## Finding the biaxial strain in the (001) plane that gives Ti4Co5Pt (P4/mmm) a chosen density of states near the Fermi level

At which biaxial strain in the (001) plane does the density of states near the Fermi level of Ti4Co5Pt (P4/mmm) reach 1.012 states/eV per atom, within 0.005 states/eV per atom? Calculations with PBEsol in CP2K 2026.2 answer this. These calculations start from structures that had been relaxed with PBE, not with the method used for the values themselves. Calculations are available only at the following settings: 0, +1, +2 and +3 %.

At 0 %, the first calculation gives 0.965 states/eV per atom.

Since the first run already sat at one end of the range of settings and its value was too low, the remaining candidates all lie on one side of it. Of these, +2 % comes next, and it gives 1.011 states/eV per atom. This lies close enough to the target, and we stop here.